We look for a crystal with a volume per atom of 26.90 Å³, within 0.60 Å³, among 14 crystals of four elements. Each candidate is calculated separately with SevenNet-l3i5+D3(BJ), using SevenNet.

Each candidate's mean atomic mass, which is already available, is given in the table below.

| candidate | mean atomic mass (u) |
|---|---|
| Li2TaNbO6 (R-3) | 38.37 |
| Cu2HgSnS4 (I-42m) | 71.83 |
| Sc2TaNbO8 (Cmmm) | 40.98 |
| Gd3YSc4O12 (Pm) | 46.62 |
| Sc3AlIn2N6 (Cm) | 39.63 |
| Zn3Hg2Te3S2 (Cm) | 104.42 |
| CaTi2PbO6 (P4mm) | 43.90 |
| LiCd5O3F5 (R3m) | 50.86 |
| Zr2HfTiO8 (Pm) | 44.73 |
| W3MoSe5S3 (P3m1) | 94.88 |
| Ga2In2TeSe3 (P3m1) | 91.70 |
| AlGa2As3N6 (Cm) | 39.60 |
| CsNa2BO3 (Pmmn) | 33.96 |
| ScInCu2O4 (P-3m1) | 43.86 |

Earlier results for crystals of four elements show that those with a higher mean atomic mass mostly have a larger volume per atom. This trend guides the choice of the next candidate.

The search starts with CaTi2PbO6. Its calculated volume per atom is 12.25 Å³. The value is below the target. The next candidate therefore has a higher mean atomic mass: Zn3Hg2Te3S2, at 104.42 u, gives 27.30 Å³. The result falls within the tolerance, so this crystal is the one sought, found after two runs.